**Finding the biaxial strain in the (0001) plane that gives Co3Pd (R-3m) the wanted mean nearest-neighbour distance**

At what biaxial strain in the (0001) plane does the mean nearest-neighbour distance of Co3Pd (R-3m) come to 2.484 Å, to within 0.001 Å? I looked for it with PET-OMat-S, run in UPET. Any run would have to use one of -3, -2, -1 and 0 %.

At -3 %, the first result is 2.474 Å. Right now the value is too low. Since stretching a crystal usually moves its atoms apart, I moved to -1 %. The value there is 2.493 Å.

Drawing a straight line through the last two points puts the target near -1.9 %. The nearest setting I can use is -2 %. It gives 2.484 Å. This one is within the tolerance. The search is finished.